Which share of Se replaced by S brings the ionisation energy of SiGeSn2Se8 (single layer) to 6.33 eV? We accept anything within 0.03 eV. To find out, we run LDA in GPAW. Before these calculations, the crystal structures had been relaxed. The method for that was PBE. There are runs at 0, 25, 50, 75 and 100 %. Those are the only settings we can use.

At 100 %, the first run gives 6.64 eV. With the extreme setting yielding an excessive value in the first run, the remaining candidates all lie on a single side. The subsequent calculation at 75 % returns 6.46 eV. Use the last two points for a linear estimate. That gives about 57 %. The available setting nearest to it is 50 %, with 6.33 eV. This meets the target 6.33 eV within the tolerance. No more runs are needed.